## Search over share of Sn replaced by Sb for a target lattice parameter c of Ag3Sn (Pmmn)

Calculations with PBEsol in VASP 6.6.1 are used to find the share of Sn replaced by Sb at which the lattice parameter c of Ag3Sn (Pmmn) comes to 5.1638 Å, within 0.0050 Å. The choice of setting is confined to 0, 25, 50, 75 and 100 %, as runs cannot be performed anywhere else.

A first run was made at 0 %, giving 5.1449 Å. The first run used an extreme setting and gave too low a value. The search can therefore proceed in one direction only, and 50 % is selected next. The result is 5.1944 Å. According to a straight line through the last two points, the target lies at about 19 %. A run at the nearest setting, 25 %, yielded 5.1641 Å. As the target is reached within the tolerance, the search is stopped. Three runs were made in all.